The question is which of 9 sheets that contain lead has an electron affinity of 1.83 eV, within 0.08 eV. I calculated candidates one at a time using r2SCAN in GPAW. I used structures that had already been relaxed with PBEsol.

For each candidate, the band gap from earlier calculations is as follows.

```
candidate  band gap (eV)
PbO                 3.11
PbS                 1.96
MnPbI2Cl2           2.94
PbTe                1.43
Pb4Te3Se            1.19
Sc2PbTe4            1.04
PbSb2Te4            1.00
Pb2TeSe             1.13
ZnPbCl6             2.14
```

The choice follows a trend seen earlier among sheets that contain lead, where a larger band gap mostly goes with a smaller electron affinity.

The search starts at ZnPbCl6, whose electron affinity is 6.19 eV. That is too high, so next is a crystal with a larger band gap: PbO, with 3.11 eV. It gives 1.78 eV. That matches the target of 1.83 eV within the tolerance, so this crystal is the one, found after two runs.